## Finding the biaxial strain in the (0001) plane at which Cd4TeSe2S (P3m1) reaches a target density

Calculations with PBEsol in VASP were used to determine the biaxial strain in the (0001) plane at which Cd4TeSe2S (P3m1) attains a density of 5.48 g/cm³, within 0.01 g/cm³. Only the settings -2, -1, 0, +1 and +2 % are accessible in the present set of runs.

The first run, at 0 %, gives 5.54 g/cm³. At this stage the result was too high. It is known that stretching a crystal usually lowers its density, so +2 % was chosen next, giving 5.42 g/cm³. Linear estimation from the last two results places the target near +1.0 %, so we ran +1 %, which yields 5.48 g/cm³. Since this result is within the tolerance, no further runs were needed. In total, the search took three runs.